### Finding the biaxial strain in the (0001) plane that gives HfSi2GeO8 (P3) the wanted strain normal to the plane

I looked for the biaxial strain in the (0001) plane that brings the strain normal to the plane of HfSi2GeO8 (P3) to -0.343 %, within 0.040 %, using PBEsol in VASP. Only -1.6, -0.8, +0.8 and +1.6 % are available as settings for the runs, so intermediate values can't be checked directly.

Starting at -0.8 %, the result is 0.226 %. The current value is too high, and a crystal that is stretched in a plane usually gets thinner across it. That makes +0.8 % the sensible next step. It gave -0.221 %. The linear estimate from the last two runs is about +1.24 %. I used the nearest available setting, +1.6 %, and got -0.423 %. So the search ends without a match. The results for +0.8 % and +1.6 % bracket -0.343 %, but both are outside the tolerance. The nearest is +1.6 % at -0.423 %, and a linear interpolation suggests the target would be reached at about +1.28 %.

Here is the complete set of runs in the order they were made:

| strain (%) | normal strain (%) |
|---|---|
| -0.8 | 0.226 |
| 0.8 | -0.221 |
| 1.6 | -0.423 |